At which pressure does the change in volume per atom of TaC (rock salt) come to -1.524 %, within 0.100 %? We answer this with PBE runs in ABINIT 10.8.3. We can run the calculations only at 2, 4, 6 and 8 GPa.

We start at 8 GPa and get -2.318 %. The first run sits at an end of the available settings and comes out too low. That leaves settings on one side only. Next is 4 GPa, which gives -1.177 %. A straight line through the last two runs reaches the target at about 5.2 GPa. The nearest available setting is 6 GPa, and it gives -1.762 %. The search ends here without a setting that fits. Results for 4 GPa and 6 GPa lie on either side of -1.524 %, and neither is close enough. Of the two, 6 GPa is closest, giving -1.762 %. Interpolating linearly between them gives about 5.2 GPa.